We search for the strain along [0001] under uniaxial stress that brings the volume per atom of Lu (hcp) to 29.36 Å³. The tolerance is 0.04 Å³. All runs use r2SCAN in the unnamed code. The settings available for runs are -2, -1, 0, +1 and +2 %, and no others.

First run: at 0 %, the value is 28.98 Å³. So far the result is too low. Since stretching a crystal usually gives it more volume, the next run uses +2 %. The result is 29.37 Å³. This result meets the target. The search stops after two runs. By interpolation, the value would be exactly 29.36 Å³ at about +1.95 %.